# Selecting among crystals that contain molybdenum by formation energy

We seek, among 11 crystals that contain molybdenum, a crystal whose formation energy equals 0.4330 eV/atom to within 0.0600 eV/atom, calculating the formation energy of each candidate in turn with SIESTA using LDA. Earlier calculations provide the mean nearest-neighbour distance for every candidate, as summarised below.

```
candidate	mean nearest-neighbour distance (Å)
TiMoSe2S2 (P3m1)	2.4414
V2WMoSi8 (Cmm2)	2.5367
WMoS6 (P4/mmm)	2.3040
ZrMoCl4 (P2/m)	2.4858
AgMo (P4/nmm)	2.6535
TiMoCN (R3m)	2.1010
Nb2V2MoC5 (R-3m)	2.1314
ReMoSe4 (Cm)	2.5135
AgMo (Cmmm)	2.6237
ZrTa2MoSi2 (Fmm2)	2.5840
Al4Ni2Mo3 (C222)	2.5159
```

Earlier results for crystals that contain molybdenum show that those with a larger mean nearest-neighbour distance mostly have a higher formation energy, and this trend guided the choice of candidates. Calculated first, Al4Ni2Mo3 has a formation energy of −0.0256 eV/atom. Too low a result leads next to AgMo (Cmmm), whose mean nearest-neighbour distance of 2.6237 Å is larger, and the calculation gives 0.4416 eV/atom. The crystal thus satisfies the requirement, and the search concluded after two runs.